The question was at which biaxial strain in the (0001) plane the density of ZrV5CN5 (P3m1) reaches 6.25 g/cm³, within 0.01 g/cm³. We answered it with r2SCAN calculations in VASP. Calculations could be set up at -1, 0, +1 and +2 % and at no other settings.

A first run was made at -1 % and gave 6.56 g/cm³.

Because stretching a crystal usually lowers its density and the last result was too high, the next setting followed directly: +1 %. Its run gave 6.36 g/cm³.

From a linear estimate through the last two runs, the target lay at about +2.1 %. We ran the nearest available setting, +2 %, and got 6.26 g/cm³.

This was within the tolerance, so the search ended after three runs.